Among 8 crystals of space group P4/mbm, one with a mean nearest-neighbour distance of 2.629 Å, within 0.020 Å, is sought. Calculations with SevenNet-0 in SevenNet are run one candidate at a time.

All candidates have a known mean atomic mass. The table gives these values.

```
candidate  mean atomic mass (u)
V3B2                      34.89
Mn2Ga5                    65.50
Sr2ZrSnO6                 48.12
Sr2ZrRuO6                 46.35
Nb3B2                     60.07
V2Ga5                     64.36
SrRuO3                    47.34
Ta3B2                    112.89
```

Earlier results for crystals of space group P4/mbm show a trend. Those with a higher mean atomic mass mostly have a larger mean nearest-neighbour distance. We use this to guide the choice.

We start with Nb3B2, which gives 2.241 Å. This is too low, so the next candidate has a higher mean atomic mass: Mn2Ga5, with 65.50 u. It gives 2.625 Å. This crystal is the one we looked for. The search ends here.